A crystal is sought among 13 crystals of three elements whose elastic constant C11 lies within 20 GPa of 112 GPa. The candidates are calculated in turn with SevenNet-l3i5, run in SevenNet 0.13.0. Values of volume per atom, known from earlier calculations, are as follows for each candidate.

```
candidate              volume per atom (Å³)
TaCo2Ru (P4/mmm)                     13.209
AlIn3Bi4 (P-43m)                     38.880
Ta2MnFe (P4/mmm)                     14.052
TaNbC2 (P-3m1)                       11.980
Cr6As5P (R32)                        15.695
Hg2SeS (P3m1)                        28.985
Co4NiGe10 (I4/mmm)                   14.846
AlCoAg (half-Heusler)                17.354
NbNi2Rh (P4/mmm)                     13.459
Al3NiRu (I4mm)                       13.375
MnFePt6 (Fm-3m)                      15.076
Ca3SbN (Pm-3m)                       23.165
TiMoN2 (R-3m)                         9.955
```

For crystals of three elements, earlier results suggest that a larger volume per atom usually comes with a lower elastic constant C11, so the choice follows that trend. The calculation for TaNbC2, the first candidate, gives an elastic constant C11 of 437 GPa. A candidate with a larger volume per atom should bring the value down. The next one is Hg2SeS, whose volume per atom is 28.985 Å³, and it gives 62 GPa. The last value is too low. Choosing a smaller volume per atom leads to Ca3SbN, with a volume per atom of 23.165 Å³, which gives 100 GPa. The search ends here after three runs: this crystal meets the target.